Using PBE in VASP, we look for the thickness of a film with (11-20) faces at which the surface energy of Al2CS (R3m) equals 1.147 J/m² to within 0.007 J/m². Keep in mind that calculations are available only at 5.2, 6.9, 8.6 and 10.4 Å, so the answer has to be one of these settings.

The first run, at 8.6 Å, gives 1.165 J/m². The value is above the target. With only one point we cannot yet tell the direction, so we try 10.4 Å, which gives 1.147 J/m². This is within the tolerance, so the search stops here.